Which pressure gives InAgO2 (R-3m) a mean nearest-neighbour distance of 2.0231 Å, within 0.0040 Å? This is determined with PBEsol in Quantum ESPRESSO. No settings other than 0, 5, 10 and 20 GPa are available for runs.

At 0 GPa the result is 2.0929 Å. The current value is too high. It is known that pressure usually brings the atoms closer together. The next setting is therefore 5 GPa, giving 2.0709 Å. The last two runs, joined by a straight line, put the target at about 15.9 GPa. The run at 20 GPa, nearest available, gives 2.0223 Å. This is within the tolerance. The search is complete after three runs.